Our aim was to tune the strain along [111] under uniaxial stress until the transverse strain of SrTi2PbO6 (Fm-3m) came within 0.040 % of 0.393 %. All runs were done in VASP 6.6.1 with PBE. The calculations could be done at -1.5, -0.75, +0.75 and +1.5 % only.

We started at −0.75 % and got 0.189 %. Our current value is too low. From physics we expect that a crystal that is stretched in one direction usually shrinks across it. Following that, we chose −1.5 %, and it gave 0.381 %. This meets the target of 0.393 % within the tolerance, which ends the search.